### Locating the target surface energy in a screen of films with (001) faces that contain platinum

This report tracks a search among 11 films with (001) faces that contain platinum for a surface energy of 1.7 J/m² within 0.1 J/m², using EAM in LAMMPS 22 Jul 2025, one candidate per run. Earlier calculations give the following mean nearest-neighbour distance for the candidates:

```json
[
  {"candidate": "Fe2CoPt(001)", "crystal structure": "Cmcm", "film": "4.1 Å", "mean nearest-neighbour distance (Å)": 2.470},
  {"candidate": "CoNiPt(001)", "crystal structure": "P2/m", "film": "12.8 Å", "mean nearest-neighbour distance (Å)": 2.512},
  {"candidate": "Pd2Pt(001)", "crystal structure": "I4/mmm", "film": "5.9 Å", "mean nearest-neighbour distance (Å)": 2.733},
  {"candidate": "Pt2Mo(001)", "crystal structure": "Immm", "film": "16.5 Å", "mean nearest-neighbour distance (Å)": 2.699},
  {"candidate": "Ag2Pt3(001)", "crystal structure": "C2/m", "film": "9.0 Å", "mean nearest-neighbour distance (Å)": 2.718},
  {"candidate": "Au8Pt(001)", "crystal structure": "I4/mmm", "film": "6.1 Å", "mean nearest-neighbour distance (Å)": 2.757},
  {"candidate": "Ni3CuPt2(001)", "crystal structure": "P2/m", "film": "18.7 Å", "mean nearest-neighbour distance (Å)": 2.519},
  {"candidate": "Pd2Pt3(001)", "crystal structure": "C2/m", "film": "8.7 Å", "mean nearest-neighbour distance (Å)": 2.706},
  {"candidate": "Al2Cu2Pt(001)", "crystal structure": "C2/m", "film": "4.5 Å", "mean nearest-neighbour distance (Å)": 2.584},
  {"candidate": "Pt(001)", "crystal structure": "fcc", "film": "9.8 Å", "mean nearest-neighbour distance (Å)": 2.697},
  {"candidate": "Co3Ni2Pt(001)", "crystal structure": "I4_1/amd", "film": "21.0 Å", "mean nearest-neighbour distance (Å)": 2.505}
]
```

In earlier results for films with (001) faces that contain platinum, the surface energy is mostly lower where the mean nearest-neighbour distance is larger. This is used to pick candidates.

The first candidate is Ni3CuPt2(001), with a surface energy of 2.6 J/m².

The result is above the target, so the next candidate has a larger mean nearest-neighbour distance. Ag2Pt3(001), at 2.718 Å, gives 1.5 J/m².

A straight line through the last two results meets the target at a mean nearest-neighbour distance of about 2.682 Å, so we calculate Pt(001), the nearest remaining at 2.697 Å, and get 1.7 J/m².

This crystal is therefore the one looked for. Search complete after three runs.